# Screening crystals that contain boron for a target formation energy

Which of 12 crystals that contain boron has a formation energy of −0.74 eV/atom, within 0.05 eV/atom? The formation energy is calculated with PBE+D3(BJ) in the unnamed plane-wave code, one candidate at a time. The table gives the mean atomic mass, already known, for every candidate.

```
candidate         mean atomic mass (u)
BP (WC type)                     20.89
AlB5P6 (Amm2)                    22.24
AlB5SbN5 (Cm)                    22.74
B4PN3 (P-6m2)                    14.53
Al3B5P8 (Pm)                     23.92
Al2B2PN3 (Imm2)                  18.57
Al3B5P8 (P3m1)                   23.92
AlB3As2P2 (Pmm2)                 33.90
AlBP2 (Amm2)                     24.93
ScB3N4 (Imm2)                    16.68
AlB2Sb3 (P-6m2)                  68.98
AlBN2 (Amm2)                     16.45
```

In earlier results for crystals that contain boron, the formation energy is mostly higher where the mean atomic mass is higher. Candidates are chosen accordingly.

The first candidate is BP, with a formation energy of 0.79 eV/atom. Since the value is too high, the search moves to a lower mean atomic mass: AlBN2 (16.45 u), giving −0.76 eV/atom. The value falls inside the tolerance, so the search stops with this crystal.